## Selecting among crystals that contain scandium a crystal with a chosen elastic constant C33

Our question is which of 10 crystals that contain scandium has an elastic constant C33 equal to 120 GPa, within a tolerance of 20 GPa. We answer it by calculating one candidate at a time, with PET-MAD-S 1.6+D3(BJ) in UPET 0.3.1. Before we begin, it is helpful to see the mean nearest-neighbour distance of each candidate. The values in the table come from earlier calculations.

| candidate | structure | mean nearest-neighbour distance (Å) |
|---|---|---|
| Sc2InN3 | P-3m1 | 2.2467 |
| ScAl2InN4 | R-3m | 2.1132 |
| ScBiTe2Se | R3m | 2.8964 |
| Sc2Al2GaN5 | R-3m | 2.1037 |
| ScInS2 | R-3m | 2.7262 |
| Y2Sc3Al2N7 | R3m | 2.2153 |
| Sc4GaN5 | I4/mmm | 2.1676 |
| YScAlN3 | P3m1 | 2.2074 |
| ScSbI6 | R3 | 2.9062 |
| ScInN2 | R3m | 2.1126 |

To choose among the candidates, we can draw on earlier results for crystals that contain scandium. In these, crystals with a larger mean nearest-neighbour distance mostly have a lower elastic constant C33.

1. We begin with ScAl2InN4. Its elastic constant C33 comes out as 519 GPa.
2. We are above the target, so we look for a larger mean nearest-neighbour distance. The choice falls on ScInS2, with 2.7262 Å, which gives 111 GPa.

The result for ScInS2, 111 GPa, is close enough to the target of 120 GPa. In total, two runs were needed.